The task is to find which of 10 crystals of space group I4/mmm that contain nickel has a formation energy of -0.472 eV/atom, within 0.020 eV/atom. We shall calculate the formation energy with PBE in Quantum ESPRESSO, taking one candidate after another. Earlier calculations provide the following values of the volume per atom for the candidates.

\begin{tabular}{lr}
\hline
candidate & volume per atom (Å³) \\
\hline
NbNi3 & 12.38 \\
MnAl4Ni & 15.44 \\
MnNi4Cu3 & 11.48 \\
Al2CoNi2 & 11.63 \\
CoNi2Cu2 & 11.30 \\
FeNi2 & 11.16 \\
NiSi2 & 12.86 \\
YNi2P2C & 13.51 \\
Co2NiSi6 & 12.93 \\
Fe2Ni & 11.51 \\
\hline
\end{tabular}

A helpful pattern from earlier results on crystals of space group I4/mmm that contain nickel is that a larger volume per atom usually comes with a lower formation energy. We follow it when choosing. We begin with YNi2P2C, which gives a formation energy of -0.596 eV/atom. The result is below the target, so the next candidate should have a smaller volume per atom. We choose NiSi2, with 12.86 Å³, and get 0.010 eV/atom. Fitting a straight line to the last two results, we expect the target near a volume per atom of 13.38 Å³. We try Co2NiSi6, the nearest remaining candidate at 12.93 Å³, and get -0.453 eV/atom. This lies within the tolerance, so we have found our crystal after three runs.